## Finding a crystal with a chosen mean nearest-neighbour distance among crystals that contain tin

We search 10 crystals that contain tin for a mean nearest-neighbour distance of 2.767 Å, within 0.030 Å. Each candidate needs its own calculation. These use r2SCAN in the unnamed plane-wave code.

The table below lists the candidates with their known mean atomic mass.

```
candidate          structure  mean atomic mass (u)
SnPb7                   P3m1                 196.1
SrSnS3                  Pnma                  60.5
ZnSnAsP                  R3m                  72.5
Ti6AlSnC2              Fm-3m                  45.7
BaSnO3      cubic perovskite                  60.8
Hf3SnO8                 Immm                  65.2
Ni5AuSn6                 R-3                 100.2
MoSnS4                   I-4                  57.1
TiMnCo4Sn2            P4/nmm                  72.0
SnSb               rock salt                 120.2
```

Earlier results for crystals that contain tin show a trend. Those with a higher mean atomic mass mostly have a larger mean nearest-neighbour distance. We use this to choose the next candidate.

1. The first candidate is Ti6AlSnC2. Its mean nearest-neighbour distance comes out as 2.273 Å.
2. The last result is too low. We therefore try SnSb, whose mean atomic mass of 120.2 u is higher. This gives 3.069 Å.
3. A linear estimate from the last two results points to a mean atomic mass near 91.9 u. The closest remaining candidate is Ni5AuSn6 (100.2 u). The result is 2.553 Å.

The search ends here without a match. Based on the results so far and the rule that guided the search, the wanted crystal should have a mean atomic mass between 100.2 u and 120.2 u. None of the untried candidates has a mean atomic mass in that range. The closest result was that of Ni5AuSn6, with 2.553 Å. The search took three runs in total.